The goal is the strain along [1-100] under uniaxial stress that brings the volume per atom of CoIr2Si6 (P-3m1) to 14.84 Å³, with a tolerance of 0.01 Å³. The runs use PBE in GPAW 26.7.0. The available runs cover -2, -1, 0, +1 and +2 % and no other settings.

Starting at 0 %, the calculation gives 14.77 Å³. The current result is too low, and stretching a crystal usually gives it more volume. The next run therefore uses +2 % and yields 14.84 Å³. That is within the tolerance, which ends the search after two runs.